Which of the crystals of three elements comes closest to the wanted effective electron mass

The question here is which of 16 crystals of three elements has an effective electron mass of 0.59 mₑ, within 0.02 mₑ, where the effective electron mass is calculated with PBEsol in Quantum ESPRESSO one candidate at a time.

We start from the minimum direct gap of each candidate, which earlier calculations provide, as shown in the following table.

```
candidate         structure  minimum direct gap (eV)
Mg5Te4S                 R3m                    1.797
Cd2BrCl3              P-6m2                    0.967
Ga4As3P                  Cm                    0.695
ZnSiAs2               I-42d                    1.028
Ga3InP4               P-43m                    1.159
Ca2SbI                 R-3m                    1.449
Al3Ga4P7                R3m                    1.762
Cs2HgSe2               Pbam                    1.933
Al6P5N                 P31m                    1.553
SrCN2                  R-3m                    4.202
Ca2PH                  P3m1                    1.635
Ca2NF                 P-3m1                    1.674
BaTiO3     cubic perovskite                    1.889
InPO4                  Pnma                    3.062
MgCdO2                 Pmmn                    1.594
Al6GaSb7              I-4m2                    0.914
```

The choice is guided by a pattern seen in earlier results for crystals of three elements: a larger minimum direct gap mostly comes with a larger effective electron mass.

A first calculation for Al6P5N gives an effective electron mass of 0.38 mₑ.

Below target. A candidate with a larger minimum direct gap is taken: BaTiO3, minimum direct gap = 1.889 eV, giving 0.56 mₑ.

From a straight line through the previous two points, the target should correspond to a minimum direct gap near 1.945 eV. Cs2HgSe2, with 1.933 eV, is the closest candidate left and comes out at 0.41 mₑ.

With Cs2HgSe2 the value moved the wrong way, so factors other than the minimum direct gap must play a part. The search goes on. Because the result is too low, we choose InPO4 next, whose minimum direct gap of 3.062 eV is larger. Its value is 0.40 mₑ.

The result for InPO4 moved away from the target, against the rule of thumb, so the minimum direct gap is clearly not all that counts. The search continues. Because the result is too low, we choose SrCN2 next, whose minimum direct gap of 4.202 eV is larger. Its value is 0.58 mₑ.

This is the crystal we were looking for, so the search ends here, after five runs.